Among 12 crystals that contain aluminium, we look for one whose longitudinal speed of sound comes to 6.306 km/s, allowing 0.200 km/s. The longitudinal speed of sound is obtained with SevenNet-l3i5 in SevenNet 0.13.0, candidate by candidate.

Already available for all candidates is the mean atomic mass, listed in the following table.

\begin{tabular}{lrr}
\hline
candidate & structure & mean atomic mass (u) \\
\hline
Sc2ZnAl & P4/mmm & 45.6 \\
NbAlO4 & P2\_12\_12 & 30.6 \\
Al2RhRu & P2/m & 64.5 \\
Al5InSb2As4 & C222 & 66.1 \\
Al2CoRh & P4/mmm & 54.0 \\
ZnAlAu & half-Heusler & 96.4 \\
AlGa3In2N6 & P31m & 45.8 \\
LaAlGe & I4\_1md & 79.5 \\
Cs2AlGaS4 & C2 & 61.3 \\
Al3GaCu4O8 & C2/m & 33.3 \\
Nb3AlGa2N8 & Pm & 39.8 \\
Sc3AlO6 & R32 & 25.8 \\
\hline
\end{tabular}

In the search that follows, one guide is the trend seen earlier for crystals that contain aluminium: where the mean atomic mass is higher, the longitudinal speed of sound is mostly lower. We begin with ZnAlAu, which gives 3.372 km/s. The result lies below the target. The next candidate therefore has a lower mean atomic mass, namely Al2RhRu at 64.5 u, and gives 6.157 km/s. The crystal sought is therefore this one, found within the tolerance of the target after two runs.